This search fixes the strain along [11-20] under uniaxial stress for which AlN (wurtzite) reaches a band gap of 5.59 eV, give or take 0.01 eV. Calculations: HSE06@PBE, GPAW. We take structures that were relaxed beforehand with PBEsol, not with the method of these calculations. We can run the calculations only at -1.5, -0.75, 0, +0.75 and +1.5 %.

First run at 0 %: 5.54 eV. That is too low, and one run does not show which way to go. A second run at +1.5 % gives 5.42 eV. The linear estimate from the last two runs points to −0.62 %. We run at −0.75 %, the closest setting we have, and get 5.60 eV. That lies close enough to 5.59 eV, and the search ends after three runs.